Target: a lattice parameter b of 7.534 Å ± 0.030 Å for MoTe4Br (P-1). Runs with r2SCAN+D3(BJ) in GPAW vary the pressure until the target is met. Runs are possible only at 0, 1, 2 and 4 GPa.

We start at 0 GPa and get 7.852 Å. The current result is too high. It is known that pressure usually shortens the lattice parameters. This points to 2 GPa, which gives 7.614 Å. The last step helped but did not go far enough. We push on to 4 GPa, which gives 7.471 Å. 2 GPa and 4 GPa sit next to each other in the list of settings. Their results enclose 7.534 Å, but each misses it by more than the tolerance. The search stops here with 4 GPa as the closest, at 7.471 Å. A straight line between the two points crosses the target near 3.1 GPa.